Among 9 sheets that contain nitrogen, I'm looking for one whose minimum direct gap comes to 3.64 eV, within 0.10 eV. Method: r2SCAN+D3(BJ) in VASP 6.6.1, one candidate per run.

From earlier calculations, the mean nearest-neighbour distance of each candidate is already known:

```
candidate             form  mean nearest-neighbour distance (Å)
ZrNCl             2 layers                               2.3370
ZrIN              2 layers                               2.4189
ZrBrN             2 layers                               2.3470
AgNO2             3 layers                               1.4826
BN            single layer                               1.4437
B2AsN             2 layers                               1.5886
FeSn2C6N6     single layer                               1.3473
ZrHf2TiBr4N4      2 layers                               2.2687
B4PN3             2 layers                               1.5090
```

Past results on sheets that contain nitrogen point one way. A larger mean nearest-neighbour distance usually comes with a smaller minimum direct gap, and that helps decide what to try.

1. First candidate: FeSn2C6N6. Its minimum direct gap comes out at 4.21 eV.
2. The result is above the target, so the next candidate should have a larger mean nearest-neighbour distance. B4PN3 has 1.5090 Å and comes out at 3.62 eV.

So B4PN3 it is, with 3.62 eV, close enough to 3.64 eV. That took two runs.